The task: find the strain along [110] under uniaxial stress at which BaSrTi2O6 (P4/mmm) has a minimum direct gap of 1.967 eV, to within 0.010 eV. Each run is a PBEsol calculation in SIESTA. Only the settings -2.4, -1.6, -0.8 and 0 % are available for runs.

At 0 %, the first result is 2.034 eV. The first result, taken at an end of the range, was too high. That leaves settings on one side only, so we go on with -0.8 %, which yields 1.987 eV.

That step went the right way but not far enough, so we go on to -1.6 %. It gives 1.934 eV. The target of 1.967 eV lies between the results for -1.6 % and -0.8 %, yet both miss the tolerance. We therefore report -0.8 %, the closer one, with 1.987 eV. Drawing a line between the two results, we would reach the target near -1.10 %.